## Screening crystals that contain magnesium for a chosen effective hole mass

Our goal is to find, among 16 crystals that contain magnesium, a crystal with an effective hole mass of 1.09 mₑ, to within 0.06 mₑ. The effective hole mass is calculated with PBEsol in Quantum ESPRESSO, one candidate at a time.

From earlier calculations, we already know the band gap of each candidate:

| candidate | structure | band gap (eV) |
|---|---|---|
| Mg3Zn2CdSe6 | P3m1 | 1.21 |
| Mg4CdSe3S2 | I-4m2 | 1.97 |
| Mg4Cd3O7 | Imm2 | 1.16 |
| Mg3ZnO4 | R-3m | 3.30 |
| Mg4TeSe2S | Pm | 1.80 |
| Mg2Cd2TeSe3 | P3m1 | 0.87 |
| CaMg2Sb2 | P-3m1 | 0.70 |
| Mg6ZnO7 | R-3m | 3.51 |
| Ca3LiMgB3N6 | R-3m | 2.05 |
| La2MgSiO6 | R-3 | 4.03 |
| Mg5ZnSe6 | Cmmm | 0.64 |
| MgZnGeO3 | P3m1 | 0.77 |
| MgZn3Hg2Te6 | Cm | 0.38 |
| Mg3Zn2CdTe6 | Cm | 1.32 |
| Mg3CdO4 | Amm2 | 1.71 |
| CaMg2BiP | P3m1 | 0.60 |

Earlier results for crystals that contain magnesium show that those with a larger band gap mostly have a larger effective hole mass, and we use this to guide the choice.

We start with Mg3Zn2CdSe6, and its effective hole mass comes out as 0.42 mₑ. As the result falls short of the target, Mg4CdSe3S2, with a larger band gap of 1.97 eV, is calculated next and gives 0.61 mₑ. A straight line through the last two results puts the target at a band gap of about 3.89 eV. Of the crystals left, La2MgSiO6 comes closest with 4.03 eV, and it gives 1.77 mₑ. Too high. Mg3ZnO4, whose band gap is 3.30 eV, is smaller in band gap and gives 1.10 mₑ. So this crystal is the one we wanted, and we are done.